We have 10 crystals that contain gallium and want one whose maximum zone-centre phonon frequency without LO shift is 544.7 cm⁻¹, give or take 20.0 cm⁻¹. We calculate the maximum zone-centre phonon frequency without LO shift for one candidate after another with SevenNet-l3i5 in SevenNet 0.13.0. Earlier calculations already give the volume per atom of each candidate, so we list them here.

```
candidate,structure,volume per atom (Å³)
Y2AlGaO6,P-6m2,12.452
GaSb,wurtzite,29.781
YGaTl,P-62m,24.145
Y2Sc5GaN8,P4/mmm,12.243
GaAuSO,P3m1,16.779
GaCuO2,Cmmm,12.858
V2GaAg4Si,R-3m,16.417
GaGeSbS4,I-4m2,21.981
AlGa3Ag4Se8,C2,25.747
AlGa5PN5,Cm,12.720
```

If we look at earlier results for crystals that contain gallium, a larger volume per atom mostly comes with a lower maximum zone-centre phonon frequency without LO shift. We choose the next candidate with that in mind.

We start with GaGeSbS4, and its maximum zone-centre phonon frequency without LO shift comes out at 289.9 cm⁻¹. The result is below the target, so we go for a smaller volume per atom. With GaCuO2, at 12.858 Å³, we get 554.1 cm⁻¹. Here we find it: this is the crystal we are after.